# Finding the share of F replaced by H that gives CaF2 (fluorite) the wanted onset of strong absorption

The question here is at which share of F replaced by H the onset of strong absorption of CaF2 (fluorite) reaches 4.87 eV, within 0.07 eV. We answer it with LDA calculations in Elk 10.4.9. The crystal structures had been relaxed with HSE06 before these calculations. Only a fixed set of settings is available for runs, namely 0, 37.5, 50 and 87.5 %.

Starting at 50 %, we get 4.73 eV. The value is too low, but one run does not show the direction. We try 87.5 % next and get 3.49 eV.

The last step went the wrong way, so the next run is on the other side, at 37.5 %. It gives 4.91 eV. That lands within the tolerance, so we are done after three runs. For reference, interpolation between the runs gives about 40.3 % for exactly 4.87 eV.